We sought the biaxial strain in the (001) plane at which the maximum zone-centre phonon frequency without LO shift of Zr4As4C (I4/mmm) reaches 439 cm⁻¹, within 5 cm⁻¹, using PBEsol calculations in Quantum ESPRESSO 7.5. Calculations are available only at -3.6, -2.4, -1.2 and 0 %.

The first run, at 0 %, gave 368 cm⁻¹. At the end of the range, the first run fell short of the target. This leaves only settings on one side as candidates. We therefore turn to -1.2 %. It gives 402 cm⁻¹. From the last two runs, a linear estimate puts the target at about -2.5 %. The run at the nearest setting, -2.4 %, yielded 438 cm⁻¹. This meets the tolerance. In total, the search required three runs.